The task was to find the strain along [1-100] under uniaxial stress at which the density of W2Se3S (P3m1) reached 9.65 g/cm³, within 0.01 g/cm³. This was answered with calculations using GFN1-xTB in tblite. Calculations were possible only at -1.5, -1, -0.5 and 0 %, so the search was restricted to these settings.

At 0 %, the first calculation gave 9.62 g/cm³.

Because stretching a crystal usually lowers its density, a value that was too low pointed towards -1 %. The run at -1 % gave 9.69 g/cm³.

A linear estimate from the last two runs put the target at about -0.43 %, so we ran at -0.5 %, the closest setting available. It gave 9.65 g/cm³.

That result was close enough to 9.65 g/cm³, so the search stopped after three runs.